Adjusting the biaxial strain in its plane to set the maximum zone-centre phonon frequency without LO shift of GaTlS2 (single layer)

The task here is to find the biaxial strain in its plane at which the maximum zone-centre phonon frequency without LO shift of GaTlS2 (single layer) comes to 317.87 cm⁻¹, within 1.00 cm⁻¹. We answer it by calculation with LDA in SIESTA. For this question the available settings are -1, 0, +1 and +2 %, and the answer must be drawn from among them.

Starting at 0 %, we find 324.90 cm⁻¹. That lies above the target, but from one point we cannot yet tell the direction. A second run at +2 % gives 309.43 cm⁻¹.

A straight line through the last two runs reaches the target at about +0.9 %. The nearest setting available is +1 %, which gives 317.33 cm⁻¹. This lies within the tolerance of the target, so the search ends after three runs.